We determine the strain along [010] under uniaxial stress at which the minimum direct gap of CaMgCl4 (C2/m) reaches 4.680 eV within 0.006 eV, using PBE+D3 calculations in CP2K. Calculations are available only at the following settings: -1, 0, +1 and +2 %.

The first setting, 0 %, yields 4.639 eV.

Too low. To determine the trend, a second run is made at -1 %, yielding 4.678 eV. This lies within the tolerance, and the search ends.